Search over strain along [1-100] under uniaxial stress for a target minimum direct gap of AlIn2As3 (P3m1)

This section determines the strain along [1-100] under uniaxial stress for which AlIn2As3 (P3m1) has a minimum direct gap of 0.80 eV, with a tolerance of 0.01 eV. The calculations were done with VASP 6.6.1 at the G0W0@PBE level. Geometry relaxation had been carried out with PBEsol and was not repeated here. Runs are limited to -3, -2, -1 and 0 %.

At 0 %, the calculated value is 0.84 eV. The first run used a setting at one end of the range, and its result was too high. Only settings on one side of it remain, so -1 % is run next. It gives 0.80 eV. The result is within the tolerance, so no further runs are needed. Total: two runs.